Using PET-OMat-S in UPET, we search for the pressure that brings the lattice parameter c of TaVSiC (R3m) to 18.874 Å, accepting any result within 0.010 Å. The calculations can be done at 0, 5, 10 and 15 GPa and at no other settings.

Our first calculation was done at 0 GPa. It gives 19.132 Å. Our current value was too high. Physics helps here: pressure usually shortens the lattice parameters. That fixes the side of the next setting, 5 GPa, and the run there gave 19.035 Å. Drawing a straight line through the last two results puts the target at roughly 13.3 GPa. The next run was therefore at 15 GPa, the nearest available setting, and gives 18.872 Å. This result is inside the tolerance, so the search is complete.

All runs mentioned above appear in the table below, in the same order in which they were made.

| pressure (GPa) | c (Å) |
|---|---|
| 0 | 19.132 |
| 5 | 19.035 |
| 15 | 18.872 |